# Finding a wanted lattice parameter a among crystals of space group R3 that contain oxygen

Here the question is which of 14 crystals of space group R3 that contain oxygen has a lattice parameter a of 5.177 Å, within 0.020 Å. To answer it, I calculate the lattice parameter a with PBE in SIESTA 5.4.2, one crystal at a time.

For every candidate I already know the mean atomic mass, as the following table shows.

\begin{tabular}{lr}
\hline
candidate & mean atomic mass (u) \\
\hline
Li2TaNbO6 & 38 \\
AlGa3O6 & 33 \\
MgTiCdSnO6 & 40 \\
ZrHfCd2O6 & 59 \\
LaScAlBiO6 & 52 \\
ScAl2InO6 & 31 \\
Ti2CrNiO6 & 30 \\
ScGa2InO6 & 40 \\
LiTa2AgO6 & 57 \\
Sc2AlInO6 & 33 \\
VIr3O6 & 72 \\
LiNbMoO6 & 32 \\
HfZn2GeO6 & 48 \\
NaLiBi2O6 & 54 \\
\hline
\end{tabular}

Earlier results on crystals of space group R3 that contain oxygen link a higher mean atomic mass to a larger lattice parameter a in most cases, and I rely on that when picking candidates.

I start with ZrHfCd2O6, whose lattice parameter a comes out as 5.661 Å. That is too high, so I turn to a crystal with a lower mean atomic mass: ScAl2InO6, whose mean atomic mass is 31 u. It gives 5.172 Å. This candidate is the one I wanted, found after two runs.